The aim is a density of 5.497 g/cm³ for ScNbO4 (P-4m2), within 0.050 g/cm³. The pressure required is searched for with PET-OMat-S in UPET. No settings other than 0, 5, 10 and 20 GPa were considered in the runs.

The search is started at 0 GPa, which gives 5.090 g/cm³. It is known that pressure raises the density. As the current value is too low, 10 GPa is run next and gives 5.364 g/cm³.

The change was in the right direction but too small. A run further on, at 20 GPa, gives 5.595 g/cm³. No available setting gives a value within the tolerance. The target of 5.497 g/cm³ lies between the results for 10 GPa and 20 GPa, which are neighbours. Of these, 20 GPa is closer, at 5.595 g/cm³, and a linear estimate places the target at about 15.8 GPa.